Among 9 point defects in crystals that contain boron I want to find one with a substitution energy of 2.03 eV, within 0.10 eV. The substitution energy is computed with PBEsol in the unnamed plane-wave code for one candidate after another.

For each candidate the change in volume per atom is already available from earlier calculations. I list them here.

| candidate | crystal structure | defect | change in volume (%) |
|---|---|---|---|
| ZrB2 | P6/mmm | P-doped, cell of 24 atoms | 2.624 |
| Mg3BN3 | P6_3/mmc | P-doped, cell of 56 atoms | 3.547 |
| WB2 | P6_3/mmc | Ta-doped, cell of 48 atoms | 0.324 |
| Ru2B3 | P6_3/mmc | Ga-doped, cell of 40 atoms | 2.721 |
| LaBC | I4mm | Lu-doped, cell of 24 atoms | -2.649 |
| CrB | Cmcm | Cu-doped, cell of 24 atoms | 0.549 |
| ThNi2B2C | I4/mmm | Fe-doped, cell of 30 atoms | -0.045 |
| CaB3C3 | R3m | Ce-doped, cell of 28 atoms | -0.568 |
| MgB2 | P6/mmm | Zn-doped, cell of 72 atoms | -0.281 |

Earlier results tell me that, for point defects in crystals that contain boron, the substitution energy mostly follows the change in volume per atom. This guides which candidate I try next. Starting with Fe-doped ThNi2B2C, I get 0.25 eV. The value falls short, so I look for a larger change in volume per atom and pick Ga-doped Ru2B3, at 2.721 %. Its result is 2.19 eV. From a linear estimate based on the last two results, the target should lie near a change in volume per atom of 2.493 %. The closest remaining candidate is P-doped ZrB2 (2.624 %). It gives 1.96 eV. This is close enough to the target of 2.03 eV, so I stop here with this crystal after three runs.